Using HSE06 in the unnamed code, we calculate the band gap of 8 films with (100) faces in sequence until one reaches 3.16 eV within 0.10 eV. The candidates and their mean nearest-neighbour distance, as obtained in earlier calculations, are:

\begin{tabular}{lrrr}
\hline
candidate & crystal structure & film & mean nearest-neighbour distance (Å) \\
\hline
Sr2TiO4(100) & I4/mmm & 5.8 Å & 2.084 \\
Ga2O3(100) & Pbcn & 11.0 Å & 1.903 \\
AgSbS(100) & Pnma & 6.2 Å & 2.434 \\
Sr2ZnCu2S2O2(100) & I4/mmm & 7.9 Å & 2.238 \\
Ag3AsS4(100) & Pmn2\_1 & 15.5 Å & 2.306 \\
CdHg2Se2S(100) & Cmc2\_1 & 12.8 Å & 2.578 \\
BiVO4(100) & I4\_1/amd & 3.7 Å & 1.780 \\
Ag2SnSeS2(100) & Cmc2\_1 & 18.3 Å & 2.443 \\
\hline
\end{tabular}

Prior data on films with (100) faces link a larger mean nearest-neighbour distance with a smaller band gap in most cases. This relation directs the search.

First, AgSbS(100) is calculated, yielding 0.98 eV. The value is too low. Next comes Ga2O3(100), with a smaller mean nearest-neighbour distance of 1.903 Å, giving 4.04 eV. The last two results, joined by a straight line, point to a mean nearest-neighbour distance of roughly 2.056 Å. Sr2TiO4(100), with 2.084 Å, is nearest among those left and returns 3.28 eV. The result exceeds the target. We turn to Sr2ZnCu2S2O2(100), whose mean nearest-neighbour distance is larger at 2.238 Å, and obtain 1.89 eV. Outcome of the search: no match. The guiding rule and the data so far call for a mean nearest-neighbour distance between 2.084 Å and 2.238 Å. No untried candidate lies in this window. Across four runs, the closest value, 3.28 eV, was obtained for Sr2TiO4(100).